**Identifying a crystal with a given electron affinity among films with (010) faces**

Among 16 films with (010) faces, we look for an electron affinity of 4.89 eV, allowing a tolerance of 0.10 eV. The electron affinity is computed with PBEsol in the unnamed code, one candidate at a time. Earlier calculations provide the band gap for every candidate. These values are collected below.

```
candidate           crystal structure                    film  band gap (eV)
GaIn2AsP2(010)                     Cc                  12.3 Å          1.002
RuAs2(010)                       Pnnm                  15.4 Å          0.178
Mg4ZnO5(010)                     Immm                   4.2 Å          2.656
SbPO4(010)                     P2_1/m                  10.9 Å          3.511
Ga5InP6(010)                       Cm                  11.7 Å          0.973
Ga10Hg5Te4Se6(010)                  –  9 Å, Te at the surface          0.540
Ga2In2Te5S(010)                    Cm                   4.2 Å          1.460
Na2HfZnO4(010)                   C2/m                   7.8 Å          1.624
GaInAsP(010)                       Cm                  10.2 Å          0.845
Ba3IrO6(010)                     C2/m                   6.0 Å          0.203
AlIn2Cu3O6(010)                  C2/m                   4.7 Å          0.326
Cd4HgTe4Se(010)                  Imm2                  11.4 Å          0.808
SrN6(010)                        Fddd                   5.7 Å          3.839
MgZnCdO3(010)                      Cm                  10.0 Å          1.264
KClO3(010)                     P2_1/m                   8.4 Å          5.037
Sc3GaIn2N6(010)                  C2/m                   9.6 Å          0.689
```

Earlier results for films with (010) faces show that those with a larger band gap mostly have a smaller electron affinity. This tendency guides the choice among the candidates.

We start with Sc3GaIn2N6(010), which gives 3.47 eV. With the result below the target, we continue with RuAs2(010), whose band gap is smaller at 0.178 eV. It gives 4.84 eV. The search thus ends with this crystal, which meets the target within the tolerance.